### Mean nearest-neighbour distance as a selection criterion for crystals of four elements

Among 12 crystals of four elements, one is sought whose mean nearest-neighbour distance lies within 0.0200 Å of 2.2207 Å. The mean nearest-neighbour distance is obtained candidate by candidate from r2SCAN calculations in the unnamed plane-wave code.

For all candidates the mean atomic mass is available in advance:

| candidate | mean atomic mass (u) |
|---|---|
| NiPd2Ir5Si8 (Cm) | 91.1 |
| ZrHfTi2O8 (I-4m2) | 41.1 |
| Zn2Cd3Te3S2 (R3m) | 91.5 |
| CsK3I2Cl2 (I4/mmm) | 71.9 |
| Zr3Al3Cu2Rh (P-62m) | 65.0 |
| Li6BrClO2 (P4/mmm) | 18.9 |
| Ti2Co2MoSi3 (Cmcm) | 49.2 |
| YSc2In3N6 (Imm2) | 50.6 |
| Al2Ag2Se3S (C2) | 67.3 |
| Ga3InAs2P2 (P3m1) | 67.0 |
| SnGeSiC (R3m) | 57.9 |
| ZrTaNb2N4 (P-6m2) | 64.3 |

In earlier results for crystals of four elements, those with a higher mean atomic mass have mostly shown a larger mean nearest-neighbour distance. The search makes use of this.

NiPd2Ir5Si8 is taken first. Its mean nearest-neighbour distance is 2.3661 Å. With the result above the target, Al2Ag2Se3S follows, having a mean atomic mass of 67.3 u, which is lower. Its result is 2.3847 Å. Al2Ag2Se3S does not follow the expected tendency: its result moves away from the target, so factors other than the mean atomic mass play a part. With the result above the target, SnGeSiC follows, having a mean atomic mass of 57.9 u, which is lower. Its result is 2.0960 Å. A straight line through the last two results puts the target at a mean atomic mass of about 62.0 u. Of the candidates left, ZrTaNb2N4 comes nearest (64.3 u), and it gives 2.2074 Å. As the value meets the target of 2.2207 Å within the tolerance, the search ends with this crystal.